At which pressure does LiSiBO4 (I-4) attain a minimum direct gap of 9.294 eV (tolerance 0.040 eV)? This is addressed with HSEsol calculations performed in VASP 6.6.1. Geometries were taken from a preceding PBEsol relaxation. Calculations are available only at the following settings: 0, 5, 10 and 15 GPa.

An initial run at 15 GPa gives 9.683 eV. With the first result, obtained at the end of the range, exceeding the target, the remaining candidates all lie on one side. 5 GPa follows and yields 9.285 eV. The target of 9.294 eV is thus reached within tolerance after two runs. By interpolation, the setting for a value of exactly 9.294 eV is approximately 5.23 GPa.